The aim is to identify, among 12 crystals of space group P-42m, one with a formation energy of -3.406 eV/atom within 0.100 eV/atom. The candidates are calculated one after the other with r2SCAN in VASP 6.6.1.

Values of the mean nearest-neighbour distance are available from earlier calculations for all candidates and are summarised in the following table.

```
candidate   mean nearest-neighbour distance (Å)
Cu2HgI4                                    2.65
Cu3AsSe2S2                                 2.32
Mg5CdAs4                                   2.66
ZrHf3O8                                    2.05
AlGaIn2P4                                  2.42
ZrHf3S8                                    2.51
ZrHf2SiO8                                  1.89
Cd4TeSe2S                                  2.63
AlGa2InSb4                                 2.69
ZrHf2GeO8                                  1.95
ZrHf3Se8                                   2.64
Si6GeSn                                    2.41
```

In earlier results for crystals of space group P-42m, the formation energy mostly rises with the mean nearest-neighbour distance, a larger mean nearest-neighbour distance going with a higher formation energy. This trend guides the selection. The search begins with ZrHf3Se8, and its formation energy is found to be -1.232 eV/atom. Since the value exceeds the target, a candidate with a smaller mean nearest-neighbour distance is chosen, namely Cu3AsSe2S2 (2.32 Å). The calculation yields -0.231 eV/atom. The result obtained for Cu3AsSe2S2 does not follow the expected trend and moves away from the target. Hence the mean nearest-neighbour distance is not all that counts, and additional candidates are calculated. To lower the result, a crystal with a smaller mean nearest-neighbour distance is required, and ZrHf2SiO8, with 1.89 Å, is selected. It gives -3.634 eV/atom. A straight line through the last two results places the target at a mean nearest-neighbour distance of about 1.92 Å. Of the candidates left, ZrHf2GeO8 comes nearest, with 1.95 Å, and it gives -3.377 eV/atom. This crystal is therefore the one that was sought, and the search ends.